The question is which pressure gives BaSr2Hf4PbO12 (I4/mmm) a volume per atom of 14.328 Å³, within 0.050 Å³. It was answered by calculations with PBE in VASP 6.6.1. Calculations are available only at the following settings: 0, 5, 10 and 15 GPa.

At 10 GPa, the starting point, the result is 13.589 Å³. The value so far is too low. Since pressure lowers the volume per atom, the next setting to try is 5 GPa, which gives 13.944 Å³.

From the last two runs, a linear estimate places the target at about -0.4 GPa. At 0 GPa, the closest available setting, the result is 14.349 Å³. The search is finished: the result lies within the tolerance, reached in three runs.